**Search for the strain along [010] under uniaxial stress at which Ti2AlGa (Cmmm) reaches a set mean nearest-neighbour distance**

Aim: the strain along [010] under uniaxial stress that brings the mean nearest-neighbour distance of Ti2AlGa (Cmmm) to 2.771 Å, within 0.001 Å. Method: PBEsol in CP2K. The set of settings I can compute is fixed to -0.75, 0, +0.75 and +1.5 %, and no other setting can be checked.

My first calculation is at 0 %, with a result of 2.778 Å.

The value is too high, but I do not yet know the direction. At +0.75 %, I obtain 2.771 Å. This is close enough to 2.771 Å, so no further run is needed.